## Which of the crystals with the zinc-blende structure has the wanted bulk modulus?

Among 14 crystals with the zinc-blende structure, we want one whose bulk modulus is 212 GPa, within 7 GPa. The bulk modulus comes from PET-OMAD-S calculations in UPET 0.3.1, one crystal at a time.

We already know the volume per atom of every candidate from earlier calculations:

| candidate | volume per atom (Å³) |
|---|---|
| MgTe | 33.34 |
| GaAs | 22.72 |
| MgSe | 26.15 |
| BeO | 6.87 |
| RhTe | 25.17 |
| BeSe | 16.89 |
| NbC | 13.85 |
| TiC | 12.86 |
| GeSn | 28.51 |
| InP | 25.42 |
| HgTe | 34.66 |
| AgI | 33.76 |
| SiSn | 26.91 |
| TiN | 11.77 |

We use a trend from earlier results. In crystals with the zinc-blende structure, a larger volume per atom usually comes with a lower bulk modulus. For RhTe, the first candidate, the bulk modulus is 103 GPa. The result is too low, so we go to a smaller volume per atom. The next candidate is TiN (volume per atom 11.77 Å³). We get 204 GPa. The result is too low. Next comes a crystal with a smaller volume per atom. We take BeO (6.87 Å³) and get 209 GPa. The search ends here, after three runs. This is the crystal we looked for.